This search looks for a crystal with a volume per atom of 11.30 Å³, within 0.30 Å³, among 13 crystals that contain nickel. Each candidate is calculated separately with LAK as implemented in VASP 6.6.1. The following table lists the mean atomic mass, already known, for each candidate.

| candidate | mean atomic mass (u) |
|---|---|
| NiGe (CsCl type) | 65.7 |
| FeNiSi4 (P4/mmm) | 37.8 |
| AlNi3 (Cu3Au type) | 50.8 |
| LaGa2Ni (Cmmm) | 84.3 |
| TiNiSb (half-Heusler) | 76.1 |
| TaNiSi (half-Heusler) | 89.2 |
| Al3NiRhIr (P3m1) | 72.5 |
| YNiC2 (Amm2) | 42.9 |
| NiPt2Ru (P4/mmm) | 137.5 |
| NiB (NiAs type) | 34.8 |
| AlNi (R-3m) | 42.8 |
| Ni3Cu3Sn2 (Amm2) | 75.5 |
| NiCu2 (fluorite) | 61.9 |

For crystals that contain nickel, earlier results indicate that the volume per atom is mostly larger where the mean atomic mass is higher. This trend is used to select the next candidate. The first candidate is NiB, with a calculated volume per atom of 8.67 Å³. With the value too low, the next choice is NiCu2, whose mean atomic mass of 61.9 u is higher. The calculation gives 14.15 Å³. A linear estimate from the last two results puts the target near a mean atomic mass of 47.8 u. The nearest remaining candidate is AlNi3 (50.8 u), which yields 11.46 Å³. This meets the target within the tolerance, and the crystal sought is thus identified.